# Searching point defects in crystals that contain molybdenum for a chosen substitution energy

We have 12 point defects in crystals that contain molybdenum and want one with a substitution energy of 1.957 eV, within 0.200 eV. The substitution energy is calculated for one candidate at a time, with PBE+D3(BJ) using VASP. The following table shows the distance to the site's neighbours of the candidates, as found in earlier calculations.

\begin{tabular}{lrrr}
\hline
candidate & crystal structure & defect & mean distance to neighbours (Å) \\
\hline
Mo2TeS3 & P3m1 & Nb-doped, cell of 24 atoms & 2.4523 \\
WMo3Se2S6 & Cm & Ta-doped, cell of 24 atoms & 2.4720 \\
TiMoSe2S2 & P-6m2 & Sc-doped, cell of 24 atoms & 2.5143 \\
WMoS4 & Pmma & Re-doped, cell of 24 atoms & 2.3989 \\
W3MoTe4Se4 & P3m1 & P-doped, cell of 36 atoms & 2.4276 \\
NbW2MoS8 & P-6m2 & Sb-doped, cell of 36 atoms & 2.6014 \\
W2Mo2Se3S5 & Cm & In-doped, cell of 24 atoms & 2.5738 \\
NbWMo2S8 & P3m1 & Bi-doped, cell of 36 atoms & 2.7014 \\
Mo4SeS7 & Pm & Bi-doped, cell of 24 atoms & 2.6258 \\
Ti2WMoS8 & P3m1 & As-doped, cell of 36 atoms & 2.5532 \\
Mo2SeS3 & C2/m & In-doped, cell of 24 atoms & 2.5917 \\
MoSnS4 & P-6m2 & V-doped, cell of 24 atoms & 2.4076 \\
\hline
\end{tabular}

For point defects in crystals that contain molybdenum, a larger distance to the site's neighbours has mostly gone together with a higher substitution energy in earlier results. We use this to decide which candidate to try.

The search starts with Sb-doped NbW2MoS8, which gives 4.928 eV. Too high. Sc-doped TiMoSe2S2, with a smaller distance to the site's neighbours of 2.5143 Å, comes next. It yields -0.110 eV. Joining the last two results with a straight line points to a distance to the site's neighbours near 2.5500 Å. The closest remaining candidate is As-doped Ti2WMoS8, at 2.5532 Å, which yields 2.075 eV. With this result the search ends: this crystal is the one that was looked for.